Goal: a shear modulus of 45 GPa, to within 5 GPa. The candidates are 11 crystals that contain nitrogen. MACE-MPA-0 calculations in MACE are run for one at a time.

Earlier calculations give the formation energy of each candidate. The table lists them.

| candidate | formation energy (eV/atom) |
|---|---|
| Li2GeSnN2O2 (Pc) | -1.1218 |
| Hf3NbN4 (Pmmm) | -1.6225 |
| SiGe3Sn4N8 (P1) | -0.0898 |
| Al5GaP3N3 (Cm) | -0.7049 |
| Hf3TiN2 (Amm2) | -1.2879 |
| Li2PbAsN (P4/mmm) | -0.1019 |
| Pt2IN (P-4m2) | 0.4962 |
| RbScCuN2 (P-4m2) | -0.4312 |
| Hf3TiN4 (Pm-3m) | -1.8008 |
| Hf2TiC2N (P-3m1) | -1.2623 |
| ZrV4N5 (R-3m) | -1.1351 |

For crystals that contain nitrogen, earlier results help. When the formation energy is higher, the shear modulus is mostly lower. The choice follows this trend. The search begins with Pt2IN. It gives 18 GPa. The value is below the target. Next is SiGe3Sn4N8, with a lower formation energy of -0.0898 eV/atom. It gives 21 GPa. This falls short. A lower formation energy should help, so RbScCuN2 is tried. Its formation energy is -0.4312 eV/atom, its result 15 GPa. The result for RbScCuN2 moved away from the target. The rule of thumb failed here. Formation energy is not all that counts. The search goes on. As the result falls short of the target, the search turns to a crystal with a lower formation energy, namely Al5GaP3N3 (-0.7049 eV/atom), and obtains 43 GPa. The result matches 45 GPa within the tolerance. The search among the crystals stops here.